We search 10 crystals of space group R-3m for a bulk modulus of 207.4 GPa, within 8.0 GPa, with one PET-OMAD-S+D3(BJ) calculation in UPET per candidate.

Previously calculated mean nearest-neighbour distances of the candidates are given in the table below.

| candidate | mean nearest-neighbour distance (Å) |
|---|---|
| YScGa2N4 | 2.19 |
| Y2ScGaN4 | 2.26 |
| As2Te2Se | 2.78 |
| GaInN2 | 2.17 |
| Sc6GaN7 | 2.19 |
| Si3Ge3N8 | 1.87 |
| ZnGeN2 | 2.06 |
| SiGe5N8 | 1.89 |
| Sb2Se3 | 2.81 |
| YInN2 | 2.35 |

Previous results for crystals of space group R-3m link a larger mean nearest-neighbour distance mostly to a lower bulk modulus, and the choice is based on this. For the first candidate, SiGe5N8, the bulk modulus is 256.1 GPa. A larger mean nearest-neighbour distance should lower the result, so ZnGeN2 (2.06 Å) is calculated next, giving 218.0 GPa. A linear estimate from the last two results places the target at a mean nearest-neighbour distance of about 2.11 Å. The closest remaining candidate is GaInN2, at 2.17 Å, which gives 203.3 GPa. This crystal matches the target of 207.4 GPa within tolerance and is the one sought, found after three runs.